We are given 11 crystals that contain oxygen and wish to find one whose band gap lies within 0.10 eV of 0.56 eV. The band gap is computed for a single candidate at a time, with r2SCAN+rVV10 in VASP. It should be borne in mind that the atomic positions and cell shapes come from a prior relaxation with HSE06.

The known mean atomic masses of the candidates are these.

```
candidate            mean atomic mass (u)
LaLu3Al4O12 (Im-3m)                  48.2
Ag2HgSiTe2SeO (Cm)                   99.3
LaGaAu2O4 (C2/m)                     83.3
AlBiO3 (R3c)                         56.8
TaVBi2O8 (P2/c)                      64.8
NaFeSb2O6 (R3)                       41.8
SrTiO3 (I4/mcm)                      36.7
Ta3NbO10 (Cm)                        56.8
TaVBi2O8 (I-4m2)                     64.8
Ba2RuBiO6 (Fm-3m)                    68.1
LaLuAl2O6 (P4/mmm)                   46.4
```

Among crystals that contain oxygen, a higher mean atomic mass has mostly gone with a smaller band gap in earlier results, and this guides which candidate to try. Take TaVBi2O8 (P2/c) first. Its calculated band gap is 2.99 eV. Since the value is too high, we choose Ag2HgSiTe2SeO, with a higher mean atomic mass of 99.3 u, and obtain 0.61 eV. With this result we have found the crystal sought, and the search ends.